A band gap of 3.11 eV, to within 0.10 eV, is sought among 11 crystals that contain barium. One candidate at a time is calculated with LDA in GPAW. Values of the mean nearest-neighbour distance are available for all candidates from earlier calculations. They are set out in the following table.

```
candidate          structure  mean nearest-neighbour distance (Å)
Ba2NbAlO6              Fm-3m                                2.123
BaAuAs                 P-6m2                                2.863
Cs4Ba5Na3               Amm2                                4.076
BaMg2BiAs               C2/m                                2.862
Ba2ScTaO6              Fm-3m                                2.168
BaFe2P2               I4/mmm                                2.387
BaSrHf2O6               Amm2                                2.209
BaNaP                  P-62m                                3.058
BaSr3Li4P4              C2/m                                2.719
BaPbO3      cubic perovskite                                2.291
Ba2SbAsS6              Fm-3m                                2.621
```

In earlier results for crystals that contain barium, the mean nearest-neighbour distance and the band gap mostly change in opposite directions: a larger mean nearest-neighbour distance is accompanied by a smaller band gap. The choice of candidates follows this trend.

The first candidate is BaMg2BiAs, and its band gap comes out as 0.60 eV. The value falls short of the target. Next, Ba2NbAlO6 is chosen for its smaller mean nearest-neighbour distance (2.123 Å), and 3.14 eV is obtained. The crystal looked for is thus identified, its result matching the target of 3.11 eV.